**Locating the thickness of a film with (110) faces at which GaN (zinc blende) reaches a target mean nearest-neighbour distance**

Target: a mean nearest-neighbour distance of 1.8966 Å for GaN (zinc blende), within 0.0010 Å. Variable: thickness of a film with (110) faces. Method: LDA in CP2K. The available settings are limited to 6.4, 8, 9.7 and 11.3 Å.

First run, at 8 Å: 1.8929 Å. Since the value is too low and a single run gives no direction, the next run is at 6.4 Å. Result: 1.8769 Å. The last change took the value away from the target. At 9.7 Å, on the other side, the result is 1.8959 Å. This meets the target of 1.8966 Å within tolerance, so no further runs are needed.

The following table lists each of the runs above in the order in which they were carried out.

| thickness (Å) | mean nearest-neighbour distance (Å) |
|---|---|
| 8 | 1.8929 |
| 6.4 | 1.8769 |
| 9.7 | 1.8959 |